We search for the thickness of a film with (10-10) faces at which the electron affinity of AlInCu2O4 (P-3m1) reaches 4.474 eV within 0.003 eV, computing each run with PBEsol in Quantum ESPRESSO. We restrict the calculations to the settings 5.3, 8, 10.6 and 13.3 Å, since the setup admits no others.

At 8 Å, the first calculation yields 4.438 eV.
Too low. A single run gives no direction, so we add a run at 13.3 Å, which yields 4.483 eV.
The target lies between the results at 8 Å and 13.3 Å, so we run next at 10.6 Å, between them. It gives 4.475 eV.
This lies within the tolerance, and the search ends after three runs.